This search looked for the biaxial strain in the (001) plane that brought the mean nearest-neighbour distance of Ti2Pd (I4/mmm) to 2.7627 Å, within 0.0003 Å, using revPBE calculations in VASP 6.6.1. No runs were possible at settings other than -1.5, -0.75, 0, +0.75 and +1.5 %.

A first run was made at +0.75 %, giving 2.7704 Å. The value so far was too high. Since stretching a crystal usually moves its atoms apart, the next run used −0.75 %, which gave 2.7637 Å. Continuing the same way, the next run was made at −1.5 %, giving 2.7629 Å. That value was close enough to 2.7627 Å, and the search stopped there, having taken three runs.